We determine the biaxial strain in the (0001) plane at which the maximum zone-centre phonon frequency without LO shift of Hg2SeS (P3m1) reaches 250.8 cm⁻¹ to within 2.0 cm⁻¹, using PET-MAD-S 1.6 calculations in UPET 0.3.1. The search is restricted to the discrete settings -3.6, -2.4, -1.2 and 0 %.

The search begins at -2.4 %, where the value is 255.3 cm⁻¹. As the result lies above the target and the direction of change is not yet known, a second calculation is carried out at 0 %. It gives 238.2 cm⁻¹.

As the target is enclosed by the runs at -2.4 % and 0 %, we proceed to -1.2 %, between them, and obtain 246.8 cm⁻¹. The target of 250.8 cm⁻¹ lies between the results for the adjacent settings -2.4 % and -1.2 %, yet neither falls within the tolerance. The closer of the two is -1.2 %, at 246.8 cm⁻¹, and linear interpolation places the target at approximately -1.8 %.